We search among 10 crystals that contain cadmium for one whose effective hole mass equals 0.29 mₑ to within 0.02 mₑ. Each candidate is calculated in turn, using r2SCAN in VASP.

Earlier calculations give the band gap of each candidate, and these values are listed in the table below.

| candidate | structure | band gap (eV) |
|---|---|---|
| CdHgS2 | R3m | 0.50 |
| MgCd5S6 | Cm | 1.88 |
| Cd5SeS4 | Imm2 | 1.33 |
| Cd2SiGeAs4 | I-4 | 0.56 |
| In2CdSiAs4 | I-42m | 0.59 |
| MgCdGeSnO6 | R3 | 2.29 |
| Cd5HgS6 | Cm | 1.19 |
| CdPbTe2 | R3m | 1.18 |
| Zn4CdS5 | R3m | 2.12 |
| MgCdHgTe3 | C222 | 1.00 |

Earlier results for crystals that contain cadmium show that those with a larger band gap mostly have a larger effective hole mass as well. This trend guides the choice of which candidate to try next.

We start with MgCd5S6, for which the calculation gives 0.42 mₑ. That result is too high, so a crystal with a smaller band gap comes next: Cd5HgS6, whose band gap is 1.19 eV. It gives 0.30 mₑ. This crystal is therefore the one the search was looking for.